The question is which of 14 crystals that contain zinc has a minimum direct gap of 3.8 eV, within 0.1 eV. We calculate the minimum direct gap with HSEsol in VASP 6.6.1, one candidate at a time. Just so it's clear, the relaxation of the structures was done earlier, with PBEsol.

We start with the mean atomic mass, which is known for all of them.

\begin{tabular}{lrr}
\hline
candidate & structure & mean atomic mass (u) \\
\hline
Zn2SeS & R3m & 60.45 \\
TiZnBi2O6 & R3 & 62.72 \\
MgZn2Cd3Te6 & P3m1 & 104.82 \\
ZnO & wurtzite & 40.69 \\
Zn2TeSe & P-4m2 & 84.33 \\
ZnCdO2 & P-4m2 & 52.45 \\
MgZn3SeS3 & P3m1 & 49.45 \\
Zn2Al3GaO8 & R-3m & 29.24 \\
KZnAs & P6\_3/mmc & 59.80 \\
Zn3Te2Se & P3m1 & 88.39 \\
ZnPbSeS & P3m1 & 95.90 \\
ZnCdTe2 & P3m1 & 108.25 \\
MgZnO2 & Pmc2\_1 & 30.42 \\
MgZn3O4 & Cm & 35.56 \\
\hline
\end{tabular}

Earlier results for crystals that contain zinc show that those with a higher mean atomic mass mostly have a smaller minimum direct gap. That gives us a way to choose the next candidate. First we calculate MgZn2Cd3Te6. The result is 1.6 eV. The value is below the target, so we move to ZnCdO2, with its lower mean atomic mass of 52.45 u. It gives 1.3 eV. The rule of thumb doesn't hold for ZnCdO2: the result got further from the target, so other things matter besides the mean atomic mass. Since that's too low, we look for a lower mean atomic mass. For Zn2Al3GaO8 the mean atomic mass is 29.24 u, and the result is 5.4 eV. A linear estimate from the last two results points to a mean atomic mass of roughly 38.30 u. So we take ZnO, whose mean atomic mass is 40.69 u, and get 2.4 eV. Fitting a straight line through the last two results gives a mean atomic mass near 35.35 u. We pick MgZn3O4, at 35.56 u, the nearest one left, and get 2.9 eV. The result is below the target, so we pick a crystal with a lower mean atomic mass, namely MgZnO2 at 30.42 u, and get 3.7 eV. So this crystal is the match, and the search ends after six runs.